The pressure is varied until the mean nearest-neighbour distance of Rb2TaNbO6 (Pmm2) comes to 2.104 Å, within 0.001 Å. The runs use PBEsol in GPAW 26.7.0. Runs can only be done at 0, 5, 10 and 20 GPa.

The search starts at 20 GPa. The result is 2.115 Å. The first run used a setting at one end of the range, and its result was too high. Only settings on one side of it remain. The next run uses 5 GPa and gives 2.102 Å. The target lies between the results at 5 GPa and 20 GPa, so the next run is at 10 GPa, between them. It gives 2.108 Å. Among the available settings, none hits the target. The results for 5 GPa and 10 GPa bracket 2.104 Å, and these two settings are neighbours. The better of them is 5 GPa, with 2.102 Å. By linear interpolation, the target would be reached at roughly 6.7 GPa.

The runs above are gathered in one table, in the order of calculation.

| pressure (GPa) | mean nearest-neighbour distance (Å) |
|---|---|
| 20 | 2.115 |
| 5 | 2.102 |
| 10 | 2.108 |